The aim is to find the share of Se replaced by Bi at which the density of states near the Fermi level of ZrTiSe4 (P2/m) reaches 0.213 states/eV per atom, within 0.020 states/eV per atom. This is determined by calculations with r2SCAN+D3(BJ)+SOC in the unnamed code. Structural relaxation preceded these calculations and was carried out with r2SCAN+D3(BJ). Runs can be performed at 0, 6.25, 12.5 and 25 %, and at no other setting.

At 25 %, the first run yields 0.515 states/eV per atom.

The first run used the extreme setting at one end of the available range, and its value was already too high. Only settings on one side of it could therefore bring the value down, and the next run used 6.25 %, which gave 0.341 states/eV per atom.

Not far enough yet, though in the right direction. At 0 %, further along, the result is 0.215 states/eV per atom.

This lies within the tolerance of the target value, and the search ends here.